## Finding the right mean nearest-neighbour distance among crystals of three elements

We search 12 crystals of three elements for a mean nearest-neighbour distance of 2.51 Å, within 0.02 Å, calculating one candidate after another with LDA as implemented in GPAW.

For guidance, the table below gives the known mean atomic mass of every candidate.

| candidate | structure | mean atomic mass (u) |
|---|---|---|
| ZrPtSi | Pnma | 104.8 |
| Cd4SeS3 | P3m1 | 78.1 |
| HfZnCu2 | Heusler | 92.7 |
| TiTa2C3 | Immm | 74.3 |
| Zn3SeS2 | Cc | 56.5 |
| CaBe2Ge2 | P4/nmm | 40.7 |
| Sn2AsI | R-3m | 109.8 |
| TiSi3C4 | P3m1 | 22.5 |
| Ga2TlP3 | I-4m2 | 72.8 |
| Ga4AsP3 | Amm2 | 55.8 |
| ScAuSn | half-Heusler | 120.2 |
| Al2CuPt | P4/mmm | 78.1 |

Earlier work on crystals of three elements suggests a helpful rule for them: where the mean atomic mass is higher, the mean nearest-neighbour distance is mostly larger as well. This guides the choice.

We begin with TiTa2C3, whose mean nearest-neighbour distance comes out as 2.17 Å. That is too low, so we turn to a crystal with a higher mean atomic mass: Sn2AsI, whose mean atomic mass is 109.8 u. It gives 2.97 Å. A straight line through the last two results puts the target at a mean atomic mass of about 89.4 u. Of the remaining candidates, HfZnCu2 (92.7 u) comes closest, and it gives 2.61 Å. Since the result is above the target, the next candidate should have a lower mean atomic mass. We pick Cd4SeS3 (78.1 u), which gives 2.50 Å. It therefore matches the target of 2.51 Å, and the search is complete.